# Matching a given elastic constant C44 among crystals of space group R-3m

The aim is to find which of 10 crystals of space group R-3m has an elastic constant C44 of 141.2 GPa, within 7.0 GPa. The elastic constant C44 is calculated for one candidate at a time with PET-MAD-S 1.6 in UPET.

For each candidate, the mean nearest-neighbour distance has been determined in earlier calculations:

| candidate | mean nearest-neighbour distance (Å) |
|---|---|
| MgIn2As2 | 2.7239 |
| TiZn2AuPd4 | 2.6120 |
| Hf2Ti3C5 | 2.2246 |
| Cs2ClF | 3.1595 |
| Mg4Al3In | 2.9968 |
| Ti4MoC5 | 2.1663 |
| TiSiN2 | 1.9808 |
| Zr5CN4 | 2.2982 |
| PdPt4 | 2.7749 |
| Zr2Hf2AsC3 | 2.3529 |

The choice was guided by a trend found in earlier results for crystals of space group R-3m: where the mean nearest-neighbour distance is larger, the elastic constant C44 is mostly lower. For the first candidate, PdPt4, the elastic constant C44 comes out as 21.5 GPa. The value falls short of the target. The next candidate therefore has a smaller mean nearest-neighbour distance: Zr5CN4, at 2.2982 Å, which gives 168.7 GPa. A linear estimate based on the two most recent results suggests a mean nearest-neighbour distance near 2.3873 Å. Calculated next is Zr2Hf2AsC3, the nearest remaining at 2.3529 Å, giving 144.8 GPa. As the result lies within the tolerance, the search ended with this crystal.